**Finding the share of In replaced by Ga that gives ScInN2 (C2) the wanted formation energy**

Using PBE in VASP 6.6.1, I vary the share of In replaced by Ga until the formation energy of ScInN2 (C2) is -0.7737 eV/atom to within 0.0080 eV/atom. For this, I am restricted to runs at 0, 33.3, 66.7 and 100 %.

At 100 % the result is -0.9039 eV/atom. My starting point was already at the end of the range, and the result there was too low. That leaves only one direction to go, so the next run was 33.3 %, which gave -0.7930 eV/atom. Right direction, not far enough. Next is 0 %, further on, which gives -0.7542 eV/atom. Neither 0 % nor 33.3 % gets within tolerance of the target, although -0.7737 eV/atom lies between their results and they are adjacent settings. I note 33.3 % as the closest, with -0.7930 eV/atom. A straight line through both results crosses -0.7737 eV/atom at about 17 %.